## Finding a crystal with a chosen band gap among crystals of space group I4_1/amd

The band gap should be 1.384 eV, within 0.200 eV. Candidates: 14 crystals of space group I4_1/amd, calculated in turn with LDA in VASP 6.6.1. The table lists the mean nearest-neighbour distance of each candidate, taken from earlier calculations.

```
candidate  mean nearest-neighbour distance (Å)
ThGeO4                                  1.8496
LiAgF2                                  1.9583
TiAl2                                   2.6918
HfO2                                    2.0343
Mo2N                                    2.0651
SrSi2                                   2.5833
YScN2                                   2.2538
GaCuSe2                                 2.5722
ZrO2                                    2.0541
LiAgCl2                                 2.4992
TiO2                                    1.9151
YInN2                                   2.2833
HfGeO4                                  1.8151
ZrSiO4                                  1.7058
```

Among crystals of space group I4_1/amd, a larger mean nearest-neighbour distance has mostly gone with a smaller band gap in earlier results. The search uses this to pick candidates.

1. First candidate: TiAl2, band gap 0.000 eV.
2. To bring the value up, LiAgCl2 is chosen for its smaller mean nearest-neighbour distance (2.4992 Å). Result: 1.377 eV.

That is within the tolerance around the target of 1.384 eV, so this crystal is the answer. The search took two runs.